Which of these 13 crystals of three elements has an elastic constant C44 of 17.2 GPa, within 3.0 GPa? To answer that, the candidates were calculated one at a time with TPSS in VASP 6.6.1.

Previous calculations provide the volume per atom of all candidates, as follows:

```
candidate	volume per atom (Å³)
LiRuN (P6_3mc)	12.70
YGaN2 (R-3m)	12.10
HfPbO3 (cubic perovskite)	14.06
SnPbO3 (cubic perovskite)	13.64
KPbF3 (cubic perovskite)	22.47
PbZrO3 (cubic perovskite)	14.43
HfTeF2 (P4/mmm)	23.66
V4CN3 (Pm-3m)	8.75
TaFeSb (half-Heusler)	17.23
PbTiO3 (cubic perovskite)	12.23
NaLiCl2 (P4/mmm)	20.19
Al4SbAs3 (P-43m)	24.82
MgAgSn (half-Heusler)	22.89
```

Earlier results for crystals of three elements show that those with a larger volume per atom mostly have a lower elastic constant C44. That gives a sensible way to choose which candidate to try.

The first candidate is HfPbO3, and its elastic constant C44 comes out at 72.5 GPa. The result is above the target. I therefore moved to a crystal with a larger volume per atom, namely KPbF3 (22.47 Å³), which gives 6.9 GPa. A straight line through the last two results puts the target at a volume per atom of about 21.15 Å³. Of the crystals left, NaLiCl2 comes nearest (20.19 Å³), and it gives 15.9 GPa. That is close enough to 17.2 GPa, so the search stops with this crystal.